## TiWSiC (R3m): finding the biaxial strain in the (0001) plane that gives the wanted mean nearest-neighbour distance

For TiWSiC (R3m), which biaxial strain in the (0001) plane gives a mean nearest-neighbour distance of 2.2543 Å? A result within 0.0006 Å counts. We find out with r2SCAN in VASP 6.6.1. Keep the available settings in mind. They are -2.4, -1.2, 0, +1.2 and +2.4 %, and nothing in between.

Our first setting is 0 %. It gives 2.2444 Å. With the value too low, we look to what we know: stretching a crystal usually moves its atoms apart. This points to +1.2 %, which gives 2.2487 Å. Draw a straight line through the last two results. It hits the target near +2.8 %. We run at +2.4 %, the closest setting we have, and get 2.2544 Å. That falls within the tolerance. We are done after three runs.